Among 11 single layers that contain sulfur, one with a minimum direct gap of 0.980 eV to within 0.070 eV was sought. Candidates were calculated one at a time with r2SCAN+D3(BJ) in VASP. For reference, the table below lists the mean nearest-neighbour distance of all candidates, taken from earlier calculations.

```
candidate    mean nearest-neighbour distance (Å)
BiSbS3                                      2.53
Hf2Sn2Se5S3                                 2.61
Sb2S2O                                      2.27
GaInS2                                      2.43
MoS2                                        2.40
ZrHfSe3S                                    2.61
Sb4Te2Se3S                                  2.84
Ga4SeS3                                     2.35
InSbTe2S                                    2.85
Zr2PtSnS8                                   2.47
Hg4TeSO8                                    1.81
```

For single layers that contain sulfur, earlier results indicate that the minimum direct gap is mostly smaller where the mean nearest-neighbour distance is larger. This relation was used to choose candidates.

For Sb4Te2Se3S, the first candidate, the result is 1.113 eV. As the value is above the target, InSbTe2S is chosen next for its larger mean nearest-neighbour distance of 2.85 Å, and it gives 0.950 eV. This matches 0.980 eV within the tolerance, and the search ends with this crystal.